Using SevenNet-0 in SevenNet 0.13.0, we calculate the longitudinal speed of sound of one candidate after another from 11 crystals of space group Cc until one comes within 0.1 km/s of 7.7 km/s.

The following table shows the mean nearest-neighbour distance of the candidates, as found in earlier calculations.

<table>
<tr><th>candidate</th><th>mean nearest-neighbour distance (Å)</th></tr>
<tr><td>Hf3Ge3N8</td><td>1.900</td></tr>
<tr><td>Li2SnTe3</td><td>2.738</td></tr>
<tr><td>Hf2SiN4</td><td>1.878</td></tr>
<tr><td>SrCaInPd2</td><td>2.907</td></tr>
<tr><td>GaCdCuS3</td><td>2.338</td></tr>
<tr><td>Na4GeO3</td><td>2.097</td></tr>
<tr><td>Al2TeSeS</td><td>2.382</td></tr>
<tr><td>GaIn2P3</td><td>2.449</td></tr>
<tr><td>AlGaInN3</td><td>1.960</td></tr>
<tr><td>TiSiN2O</td><td>1.718</td></tr>
<tr><td>Mg2SiGeO6</td><td>1.763</td></tr>
</table>

Since earlier results for crystals of space group Cc show the longitudinal speed of sound mostly to be lower when the mean nearest-neighbour distance is larger, the candidates are chosen with this in mind.

For the first candidate, Al2TeSeS, the longitudinal speed of sound comes out at 3.3 km/s. As the result lies below the target, the next choice is TiSiN2O, with a smaller mean nearest-neighbour distance of 1.718 Å. It gives 7.7 km/s. That matches the target, 7.7 km/s, and the search ends here.